Search log for Sr3Hf2O7 (I4/mmm): which pressure gives a volume per atom of 13.814 Å³, with a tolerance of 0.040 Å³? Each point is a PET-MAD-S 1.6 calculation in UPET 0.3.1. We can run at 0, 2.5, 5, 7.5 and 10 GPa, with nothing in between.

First run at 2.5 GPa: 14.440 Å³. Because pressure lowers the volume per atom, a value that is too high means stepping toward 5 GPa. Result: 14.212 Å³. From the last two runs, a linear estimate gives roughly 9.4 GPa. The closest setting that can be run is 10 GPa, and it yields 13.806 Å³. That is within tolerance, so the search stops here.